Locating a crystal with a given effective hole mass among crystals of space group C2/m

Using VASP 6.6.1 with r2SCAN+D3(BJ), we calculate the effective hole mass of 12 crystals of space group C2/m, one at a time, looking for a value of 1.5 mₑ within 0.1 mₑ.

The following table gives the band gap for each candidate, as found in earlier calculations.

| candidate | band gap (eV) |
|---|---|
| ZrSn3Se2S6 | 0.76 |
| YCl3 | 5.08 |
| W2TeS3 | 0.78 |
| Zr2PtSnS8 | 0.98 |
| Ga2In4Se9 | 0.88 |
| ZrHfS4 | 1.21 |
| Zn3Bi2S2Cl8 | 3.04 |
| AsPTe3 | 0.34 |
| GeAs | 0.58 |
| ZrHf2Te2S4 | 0.61 |
| In4Se3S | 0.97 |
| ZrHfSe3S | 0.61 |

To guide the choice, we rely on earlier results for crystals of space group C2/m: where the band gap is larger, the effective hole mass is mostly larger as well.

The first candidate is W2TeS3, whose effective hole mass comes out at 0.8 mₑ. The value lies below the target, and the next choice is therefore Zn3Bi2S2Cl8, with a larger band gap of 3.04 eV. Its result is 1.6 mₑ. The target of 1.5 mₑ is met within the tolerance, so this is the crystal we wanted.